Which of 12 crystals of four elements has an effective electron mass of 0.21 mₑ, within 0.04 mₑ? Candidates are calculated one at a time with LDA in VASP. Before these calculations, all crystal structures had been relaxed with PBE. From earlier runs, the band gap of each candidate is as follows.

```
candidate,structure,band gap (eV)
ZrSiN2O,Cm,2.62
Na3TaH6O7,R3,4.10
K4Ag2BiSb,Amm2,0.84
BaHfAl2O6,R32,2.98
Sr3Ti2PbO9,P4/mmm,0.85
Al3Ga2AsP4,R3m,1.12
Sc2ZrSiO7,Cmc2_1,2.20
SrCaZr2O6,P4/mmm,3.18
SrHfAl2O6,R32,3.51
AlGaWO6,P-42_1m,1.21
In4Te2SeS,Pm,0.62
Cs2SnI3Cl3,Fmm2,0.69
```

For crystals of four elements, past results show a larger band gap usually together with a larger effective electron mass. Candidates are picked accordingly. Na3TaH6O7 is calculated first and gives 0.54 mₑ. Too high. Next is SrHfAl2O6, which has a smaller band gap (3.51 eV), giving 0.62 mₑ. SrHfAl2O6 moves the value away from the target, contrary to the rule of thumb. The band gap alone does not decide the outcome, so the search continues. With the value too high, BaHfAl2O6 comes next for its smaller band gap of 2.98 eV, and it gives 0.52 mₑ. The linear estimate from the last two results is a band gap of about 1.34 eV. Of the crystals left, AlGaWO6, at 1.21 eV, is nearest, and it gives 0.70 mₑ. This goes the wrong way, with AlGaWO6 further from the target than the previous candidate. More than band gap matters here, and the search carries on. With the value too high, In4Te2SeS comes next for its smaller band gap of 0.62 eV, and it gives 0.22 mₑ. That matches the target within tolerance, and the search ends with this crystal.